**A computational search of crystals that contain phosphorus for a specified effective electron mass**

We search 13 crystals that contain phosphorus for one with an effective electron mass of 1.665 mₑ to within 0.020 mₑ, computing each candidate in turn with PBEsol in VASP 6.6.1.

For each candidate, the band gap is known from earlier calculations and is listed below.

```json
[
  {"candidate": "InBSbP", "structure": "R3m", "band gap (eV)": 0.39},
  {"candidate": "SrZnPF", "structure": "P4/nmm", "band gap (eV)": 0.80},
  {"candidate": "GaIn2P3", "structure": "P3m1", "band gap (eV)": 0.53},
  {"candidate": "Al8As5P3", "structure": "R3m", "band gap (eV)": 1.18},
  {"candidate": "K4CdAsP", "structure": "R3m", "band gap (eV)": 0.74},
  {"candidate": "Al3Ga2In3As6P2", "structure": "Pm", "band gap (eV)": 0.74},
  {"candidate": "AlGa5As4P2", "structure": "P1", "band gap (eV)": 1.00},
  {"candidate": "Sr2PBr", "structure": "R-3m", "band gap (eV)": 1.39},
  {"candidate": "GaIn2AsP2", "structure": "Cc", "band gap (eV)": 0.59},
  {"candidate": "Al3InP2O10", "structure": "P1", "band gap (eV)": 3.61},
  {"candidate": "Ga6PN5", "structure": "P31m", "band gap (eV)": 1.32},
  {"candidate": "Ga3In3As2P4", "structure": "Cm", "band gap (eV)": 0.33},
  {"candidate": "Al2GaIn5Sb2P6", "structure": "Fmm2", "band gap (eV)": 0.34}
]
```

Prior data on crystals that contain phosphorus link a larger band gap with a larger effective electron mass in most cases. This relation directs the search.

For AlGa5As4P2, the first candidate, the effective electron mass comes out as 0.072 mₑ. This is too low, so a crystal with a larger band gap follows: Al3InP2O10, with 3.61 eV. It gives 1.656 mₑ. After two runs, this crystal is identified as the one sought.